Using MACE-MPA-0+D3(BJ) in MACE, I calculate the Debye temperature of 11 crystals of two elements one at a time until one gives 303.90 K within 20.00 K.

The table gives the volume per atom of each candidate, taken from earlier calculations.

```
candidate	structure	volume per atom (Å³)
GeC	zinc blende	12.1
HfO2	P2_1/c	11.6
CdSe	zinc blende	28.9
InSb	wurtzite	34.7
GaAs	wurtzite	22.9
AlSb	wurtzite	28.9
SnC	zinc blende	15.7
ZnO	wurtzite	12.2
KF	rock salt	19.1
GaSb	wurtzite	28.6
AlN	wurtzite	10.4
```

Among crystals of two elements, those with a larger volume per atom have mostly shown a lower Debye temperature in earlier results. I relied on this when selecting candidates.

Starting with SnC, I obtain a Debye temperature of 358.88 K.

The result is too high. I move to a larger volume per atom and try KF (19.1 Å³), which gives 334.49 K.

A linear estimate gives a volume per atom of about 23.4 Å³. The nearest remaining candidate is GaAs with 22.9 Å³, and its result is 301.29 K.

So this crystal is the one I was looking for, found after three runs.